### SnPb3S4 (Cmmm): adjusting pressure to reach a given volume per atom

This entry determines, by r2SCAN calculations in VASP 6.6.1, the pressure at which SnPb3S4 (Cmmm) attains a volume per atom of 23.87 Å³ within 0.10 Å³. For this question I am restricted to runs at 0, 2, 4 and 6 GPa.

Beginning with 0 GPa, I get 25.95 Å³. With the value too high at this point, I use the fact that pressure lowers the volume per atom. Accordingly I run 2 GPa next, which gives 25.14 Å³.

A straight line through the last two runs reaches the target at about 5.1 GPa. The nearest setting available is 6 GPa, which gives 23.84 Å³. This is within the tolerance, so I stop here.